At which pressure the electronic permittivity of Li2HfF6 (P-31m) reaches 2.29, within 0.01, is determined below by a series of r2SCAN calculations in the unnamed code. The available runs are restricted to the settings 0, 3, 6 and 9 GPa.

Starting at 0 GPa, the calculation returns 2.23. Because the initial run was made at the extreme setting and its value was too low, the search could continue in one direction only. At 3 GPa the value is 2.26. The last two results, joined by a straight line, reach the target at roughly 6.0 GPa. At 6 GPa, the nearest available setting, the result is 2.29. The result agrees with the target of 2.29 within the tolerance, so no further run is needed.